Using the unnamed code with PBEsol, we calculate the Young's modulus of 13 crystals that contain molybdenum one at a time until one comes within 10 GPa of 540 GPa. From earlier calculations, we have the following values of formation energy for the candidates.

```
candidate	structure	formation energy (eV/atom)
Ta2NbWMo2	Cmm2	-0.08
AlMo2B2	Cmmm	-0.50
CoMoSi4	Cmmm	-0.28
Zr2Mo3N5	P-6m2	-0.91
NbMoN2	Imm2	-0.94
W2MoS9	Cmmm	-0.08
MoC	NiAs type	-0.07
TiCo3Rh3Mo	P4mm	-0.32
ZrTiIrMo	F-43m	-0.54
VMoN2	Pnnm	-0.93
Pt2WMo	P4/mmm	-0.25
AlCu2Mo	P4/mmm	-0.02
TaW2Mo3	P4/mmm	-0.10
```

For crystals that contain molybdenum, a higher formation energy has mostly gone along with a lower Young's modulus in earlier results. That trend guides which candidate to try.

The first candidate is Pt2WMo, with a Young's modulus of 412 GPa.

The last result is too low, which points to a crystal with a lower formation energy. For AlMo2B2, with -0.50 eV/atom, we get 363 GPa.

Against the rule of thumb, the result for AlMo2B2 moved away from the target, so the formation energy is clearly not all that counts. The search continues. With the result below the target, we try Zr2Mo3N5, whose formation energy of -0.91 eV/atom is lower. Its result is 423 GPa.

Since the result is below the target, the next candidate should have a lower formation energy. We pick NbMoN2 (-0.94 eV/atom), which gives 542 GPa.

So this crystal is the one sought, found in four runs.